## Finding the biaxial strain in the (001) plane that gives Sc2TaNbO8 (Pnc2) a chosen minimum direct gap

Our question: at what biaxial strain in the (001) plane does the minimum direct gap of Sc2TaNbO8 (Pnc2) reach 2.918 eV, within 0.010 eV? We answer it with PBEsol calculations in CP2K. Keep in mind where the structures come from. They were relaxed earlier with r2SCAN. Runs are possible at -1.2, 0, +1.2 and +2.4 %, and at no other setting.

First try: 0 %. This gives 2.999 eV.

That is too high. One run does not tell us which way to go. So we make a second run, at +1.2 %. It gives 2.913 eV. The result lies within the tolerance. The search is over after two runs.